From 12 crystals that contain phosphorus, a crystal is to be identified whose effective electron mass is 0.214 mₑ, within 0.020 mₑ. The effective electron mass is obtained one candidate at a time from PBEsol calculations in VASP. Earlier calculations provide the band gap for every candidate, as shown below.

| candidate | structure | band gap (eV) |
|---|---|---|
| In6AsP5 | Pm | 0.4 |
| Zn3Si2GeP6 | C2 | 0.6 |
| MgGeP2 | I-42d | 1.3 |
| Sr2PCl | R-3m | 1.3 |
| Li3P | Fm-3m | 1.5 |
| K3PCl6 | Fm-3m | 2.9 |
| Na3P | P6_3/mmc | 0.4 |
| Al2Ga2InP5 | Imm2 | 1.3 |
| AlGa2As2P | Cm | 1.3 |
| AlGa2In2P5 | Imm2 | 1.2 |
| KSrIn3P4 | P-43m | 0.3 |
| Li16Ta2P8O | R-3 | 1.8 |

Earlier results for crystals that contain phosphorus show that those with a larger band gap mostly have a larger effective electron mass. This guides the choice of candidates. For Li16Ta2P8O, the first candidate, the calculation gives 0.537 mₑ. The value is too high. Taking Zn3Si2GeP6 next, whose band gap is 0.6 eV and thus smaller, gives 0.202 mₑ. This crystal therefore satisfies the condition, and the search ends after two runs.